This section searches 12 crystals of space group Pbcn for a crystal with a maximum atomic spin moment of 3.95 μB, to within 0.20 μB. Each candidate in turn is calculated in VASP with PBE+U.

The table that follows lists the volume per atom of each candidate, taken from earlier calculations.

| candidate | volume per atom (Å³) |
|---|---|
| LiMnF4 | 11.1 |
| EuB2O4 | 12.8 |
| GdAgCl4 | 28.2 |
| Rb2MnO2 | 20.7 |
| Gd2NCl3 | 23.1 |
| InNiF4 | 14.4 |
| NbVO4 | 11.3 |
| MnAgF4 | 14.6 |
| Gd2INCl2 | 28.2 |
| CoHgF4 | 14.2 |
| EuPtCl4 | 25.9 |
| NaCoF4 | 13.0 |

Earlier results for crystals of space group Pbcn show that those with a larger volume per atom mostly have a larger maximum atomic spin moment. This trend guides the choice of candidates.

Calculated first, EuPtCl4 has a maximum atomic spin moment of 6.74 μB.

Being too high, the value points to a smaller volume per atom. Accordingly, MnAgF4 (14.6 Å³) is calculated next, giving 3.92 μB.

That matches the target of 3.95 μB within the tolerance, so this is the crystal that was looked for.